Tuning the formation energy of AlCu (C2/m) by share of Cu replaced by Ni

We looked for the share of Cu replaced by Ni at which the formation energy of AlCu (C2/m) comes to -0.2317 eV/atom, allowing a tolerance of 0.0200 eV/atom. Each run used PBEsol in SIESTA 5.4.2. Bear in mind that we can only look at 0, 20, 60, 80 and 100 %, since those are the settings for which runs can be done here.

The first run, at 80 %, gives -0.5410 eV/atom. Too low so far, and one point is not enough to choose a direction. The second run, at 60 %, gives -0.4668 eV/atom. The direction was right, but the step fell short. The next run, at 20 %, gives -0.3205 eV/atom. The change went the right way but too little. Pushing on to 0 % gives -0.2455 eV/atom. This is within the tolerance of the target, so the search stops here after four runs.